Finding the strain along [111] under uniaxial stress that gives CsMgF3 (cubic perovskite) a chosen uniaxial stress

At what strain along [111] under uniaxial stress is the uniaxial stress of CsMgF3 (cubic perovskite) equal to 3.261 GPa, within 0.400 GPa? PBE+D3(BJ) calculations in VASP 6.6.1 give the answer. The available settings are -3, -1.5, +1.5 and +3 %, and no others can be run.

At -1.5 % the result is -1.886 GPa.

The value so far is too low. Since more stretching needs more tensile stress, the next setting is +3 %. It gives 3.461 GPa.

Close enough to the target. Search finished after two runs.